The density is calculated with PBEsol in CP2K for one candidate at a time, until one of 10 crystals of space group R-3c that contain oxygen gives 6.98 g/cm³ within 0.10 g/cm³.

For each candidate, the known mean atomic mass is given in the following table.

```
candidate  mean atomic mass (u)
LaFeO3                    48.55
LaAlO3                    42.78
BaSnO3                    60.81
CdSiO3                    37.70
NaPO3                     20.39
LiNbO3                    29.57
ScBO3                     20.75
Y2O3                      45.16
ScAlO3                    23.99
YAlO3                     32.78
```

In choosing among the candidates, use is made of the observation that, for crystals of space group R-3c that contain oxygen, a higher mean atomic mass mostly goes with a higher density.

YAlO3 is calculated first, giving 5.37 g/cm³. This is too low, so a crystal with a higher mean atomic mass is taken next: LaFeO3, with 48.55 u. It gives 7.03 g/cm³. This matches 6.98 g/cm³ within the tolerance, so the search is concluded with this crystal.